**Selection of a crystal by band gap among crystals of space group Cm**

This section searches 9 crystals of space group Cm for a band gap of 1.7 eV, within 0.2 eV. Calculations are done individually with GPAW, using HSE06@PBE. The calculations were performed on structures previously relaxed with PBE.

The mean atomic mass of each candidate is already known and is listed below.

```
candidate	mean atomic mass (u)
Y2AlBN4	34
KNaPt4Se3S3	98
Y2GeSnO7	44
Ge6SnTe6Se	100
Al3GaIn2As6	69
ZnGeSn2O4	55
MgZrO3	33
Zn2Cd2HgSe5	95
Al4SbAs3	57
```

In earlier results for crystals of space group Cm, mean atomic mass and band gap mostly change in opposite directions. Candidates are chosen accordingly.

MgZrO3 is calculated first and gives 4.9 eV.

Above target. Next is KNaPt4Se3S3, with a higher mean atomic mass (98 u). Result: 1.7 eV.

Result: KNaPt4Se3S3, with 1.7 eV. The target of 1.7 eV is met after two runs.